## Which pressure gives CaS (rock salt) the desired mean nearest-neighbour distance

For CaS (rock salt), we search for the pressure that gives a mean nearest-neighbour distance of 2.801 Å within 0.001 Å. The runs use PBEsol in Quantum ESPRESSO 7.5. Calculations are available only at 0, 0.5, 1 and 1.5 GPa.

A first run at 0 GPa yields 2.816 Å. The current result is too high. It is known that pressure usually brings the atoms closer together. The search therefore moves to 1 GPa, which gives 2.801 Å. This value is close enough to 2.801 Å. The search is complete after two runs.